At which pressure does the lattice parameter c of CdPbAs2 (P-4m2) reach 5.867 Å, within 0.020 Å? We answer this with PBE calculations in SIESTA 5.4.2. Calculations can be done at 0, 2, 4 and 8 GPa only, which sets the resolution of the answer.

At 0 GPa, the first result is 6.212 Å. So far the result is too high. It is known that pressure usually shortens the lattice parameters. This points to 2 GPa as the next setting, which yields 6.119 Å.

The straight line through the last two results meets the target at roughly 7.4 GPa. Running at the nearest setting, 8 GPa, gives 5.880 Å. With this, the target is met and the search is complete.